## ScInTe2S (single layer): finding the right biaxial strain in its plane for a target minimum direct gap

At which biaxial strain in its plane does the minimum direct gap of ScInTe2S (single layer) come to 1.18 eV, give or take 0.01 eV? We answer this with PBEsol runs in VASP 6.6.1. The available settings are limited to -1, 0, +1 and +2 %, and the answer must be sought among these.

Run 1 at -1 % gives 1.11 eV.

Since the first run already used an extreme setting and its value was too low, the search can only move one way. +1 % is next and gives 1.18 eV. That is within the tolerance, so the search stops here after two runs.